Finding the biaxial strain in the (0001) plane that gives Zn3SeS2 (P3m1) the wanted band gap

My target is a band gap of 1.387 eV for Zn3SeS2 (P3m1), with a tolerance of 0.004 eV. I vary the biaxial strain in the (0001) plane and calculate each setting with PBEsol in GPAW 26.7.0. I can only run calculations at the following settings: 0, +1.5, +3 and +4.5 %.

My first calculation was at 0 %. The result is 1.398 eV. Since the first value, taken at one end of the available settings, was too high, the remaining candidates all lie on a single side. Next comes +1.5 %, and it gives 1.387 eV. With that, the target of 1.387 eV is met within the tolerance, after two runs in total.